Target: a volume per atom of 23.59 Å³ within 0.03 Å³ for AlInP2 (P-4m2). Variable: biaxial strain in the (001) plane. Calculations: PBE, GPAW. Given: calculations can be carried out at -0.8, 0, +0.8 and +1.6 % and at no intermediate or further setting.

Run 1 (0 %): 23.40 Å³. The value is too low. Given that stretching a crystal usually gives it more volume, the appropriate next setting is +0.8 %. The run with +0.8 % gives 23.58 Å³. The result lies within the tolerance around the target 23.59 Å³. The search stops after two runs.